I want the strain along [010] under uniaxial stress at which Zn4TeSe2S (Cm) has a uniaxial stress of −1.96 GPa, to within 0.20 GPa. The runs are PET-OMat-S calculations in UPET. My calculations are restricted to -2.4, -1.2, +1.2 and +2.4 %, so the answer has to come from those runs.

I start at +2.4 %, which gives 1.62 GPa. The last result is too high, and more stretching needs more tensile stress. I therefore chose +1.2 % as the next setting. Result: 0.83 GPa.

Taking the last two points as a straight line puts the target at roughly −3.0 %, so I go to −2.4 %, the nearest setting. It gives −1.85 GPa. Close enough to −1.96 GPa. I stop the search after three runs.